### Which biaxial strain in the (0001) plane brings the density of AlGa2InO6 (R3) to a set value?

We look for the biaxial strain in the (0001) plane that brings the density of AlGa2InO6 (R3) to 6.07 g/cm³, with a tolerance of 0.02 g/cm³. Each run uses PBEsol in VASP 6.6.1. Only the settings -2.4, -1.2, 0, +1.2 and +2.4 % are available for runs.

Run one uses 0 % and returns 6.17 g/cm³. So far the result is too high. We know that stretching a crystal usually lowers its density. This tells us which side to search, and the next run uses +2.4 %, which gives 5.99 g/cm³. Drawing a straight line through the last two results puts the target near +1.3 %. The run at +1.2 %, the nearest setting, gives 6.08 g/cm³. The run at +1.2 % gives 6.08 g/cm³, close enough to 6.07 g/cm³. You stop here after three runs.